### Tuning the lattice parameter b of TiBr4 (C2/c) by share of Br replaced by S

Runs with PBE+D3(BJ) in VASP 6.6.1 search for the share of Br replaced by S that brings the lattice parameter b of TiBr4 (C2/c) to 7.5300 Å, within 0.0090 Å. At 0, 4.17, 6.25 and 12.5 % a run is possible, and at no other setting.

Starting at 4.17 % yields 7.5542 Å. The value exceeds the target. To find the direction, a second run is made at 0 %. Result: 7.5268 Å. Here the search ends, since the result is within the tolerance. For exactly 7.5300 Å, interpolation between runs gives about 0.49 %.